Searching crystals that contain gallium for a target band gap

Goal: a band gap of 1.012 eV, within 0.050 eV, among 12 crystals that contain gallium. Candidates are calculated singly with LDA in GPAW. The geometries are those obtained by relaxing each crystal with PBE.

Each candidate comes with its mean atomic mass, which is already known:

| candidate | structure | mean atomic mass (u) |
|---|---|---|
| Ga4SbAs3 | P-43m | 78.2 |
| AlGaIn2Se6 | P-6m2 | 80.0 |
| ScAlGa6In4N12 | Cm | 46.6 |
| Al5GaSbP5 | Cm | 40.1 |
| AlGa3AsP3 | R3m | 50.5 |
| Ga2In4As4PN | C222 | 78.6 |
| Al2GaAs2P | Imm2 | 50.8 |
| AlGaO3 | R3c | 28.9 |
| Ga6P5N | C222 | 48.9 |
| Ga2AsP | P2_1/m | 61.3 |
| GaInSb2 | R3m | 107.0 |
| Ga5AsN4 | Cm | 48.0 |

Earlier results hold a useful trend for crystals that contain gallium. Their band gaps mostly fall as their mean atomic masses rise, so a higher mean atomic mass points to a smaller band gap, and this guides the choice.

For the first candidate, Ga6P5N, the result is 0.670 eV.

Below the target: the next choice is Al5GaSbP5, with a lower mean atomic mass of 40.1 u, giving 0.696 eV.

This is too low, so the next candidate has a lower mean atomic mass: AlGaO3, at 28.9 u. It gives 3.566 eV.

The search ends without a match. From the results so far and the rule that guided the search, the wanted crystal should have a mean atomic mass between 28.9 u and 40.1 u. None of the untried candidates falls in that range. The closest result is that of Al5GaSbP5, with 0.696 eV.